Calculations in GPAW 26.7.0 with GLLB-SC are used here. They should find the biaxial strain in the (001) plane at which Tl2SnCl6 (Fm-3m) reaches a band gap of 4.15 eV, within 0.01 eV. Before these calculations, the crystal structures had been relaxed with another method, r2SCAN. Only a limited set of settings is available. It consists of -3.6, -2.4, -1.2 and 0 %.

First try: 0 %. This gives 4.43 eV. At the end of the range, the first run gave a value that is too high. That leaves settings on one side only. Next is -1.2 %, which gives 4.35 eV.

A straight line through the last two runs reaches the target near -4.2 %. The closest available setting is -3.6 %. It gives 4.15 eV. It meets the tolerance. In total the search took three runs.

The next table collects the runs described above. Their order is the order in which they were made.

| strain (%) | band gap (eV) |
|---|---|
| 0 | 4.43 |
| -1.2 | 4.35 |
| -3.6 | 4.15 |